Target for this series: a minimum direct gap of 0.687 eV for Ge3SnTe2Se2 (Cm), within 0.006 eV, by adjusting the thickness of a film with (010) faces. Calculations are done with PBEsol in GPAW 26.7.0. The accessible settings are limited to 4.1, 6.2, 8.2 and 10.3 Å, and the answer is therefore confined to these values.

The initial run at 8.2 Å returned 0.670 eV. The value falls short of the target, and one run alone does not indicate the direction. A second run at 6.2 Å gave 0.686 eV. The target is thus met within the tolerance, and the search concludes.